Find the biaxial strain in the (001) plane that brings the mean nearest-neighbour distance of TaNb4N5 (Amm2) to 2.2301 Å within 0.0020 Å. Calculations use r2SCAN in VASP. We may carry out runs at -1.6, -0.8, 0, +0.8 and +1.6 % and at no intermediate or additional settings.

Starting at 0 %, the calculation gives 2.2254 Å.

The value so far is too low. Since stretching a crystal usually moves its atoms apart, the next setting to try is +0.8 %, which gives 2.2306 Å.

This is within the tolerance of the target, so the search ends here.